Which of 15 crystals that contain platinum reaches a bulk modulus of 83 GPa, within 4 GPa? We answer this with PBE in Quantum ESPRESSO 7.5, calculating one candidate at a time.

From earlier calculations, the formation energy of every candidate is known:

```
candidate              formation energy (eV/atom)
ZrPtGe (half-Heusler)                     −1.0074
AuPt (WC type)                             0.0482
PdPt3 (Cu3Au type)                        −0.0223
CuPtSb (half-Heusler)                     −0.1990
Pt3Sn (Cu3Au type)                        −0.3543
PdPtS2 (P2/m)                             −0.3987
LiIn2Pt (Heusler)                         −0.4968
AgPt (P4/mmm)                              0.0540
AuPt (P4/mmm)                              0.0794
Pd3Pt (Cu3Au type)                        −0.0179
AuPt (CsCl type)                           0.1223
LiPt (CsCl type)                          −0.4864
AlPt (CsCl type)                          −0.9149
Al2CuPt (P2/m)                            −0.4787
Ni3Pt (Cu3Au type)                        −0.0707
```

In earlier results, crystals that contain platinum whose formation energy is higher mostly show a bulk modulus that is higher. The choice of candidates relies on this.

We start with PdPtS2, whose bulk modulus comes out as 115 GPa. Too high, so we choose LiIn2Pt, whose formation energy is lower at −0.4968 eV/atom. Its result is 83 GPa. This is the crystal the search looks for, so the search stops.